The question was which of 9 crystals that contain nitrogen has a minimum direct gap of 1.00 eV, to within 0.10 eV. I calculated the minimum direct gap for one candidate at a time with WC in FLEUR MaX-R8.1. The structures had already been relaxed with HSE06 before any of these calculations. The mean atomic mass of every candidate is already known and is listed below.

| candidate | structure | mean atomic mass (u) |
|---|---|---|
| ScBN2 | R3m | 20.9 |
| BePbN2 | I-42d | 61.1 |
| AlN | wurtzite | 20.5 |
| YAlIn2N4 | Cmmm | 50.2 |
| GaBN2 | R3m | 27.1 |
| InBN2 | R3m | 38.4 |
| ScAlIn2N4 | Cmmm | 44.7 |
| BeGeN2 | I-42d | 27.4 |
| AlN | rock salt | 20.5 |

I chose candidates with one trend in mind: in earlier results for crystals that contain nitrogen, those with a higher mean atomic mass tend to have a smaller minimum direct gap.

For AlN (wurtzite), the first candidate, the minimum direct gap came out as 4.18 eV.

With the result too high, I turned to ScAlIn2N4, which has a higher mean atomic mass (44.7 u), and obtained 1.04 eV.

So this is the crystal in question, and the search ended after two runs.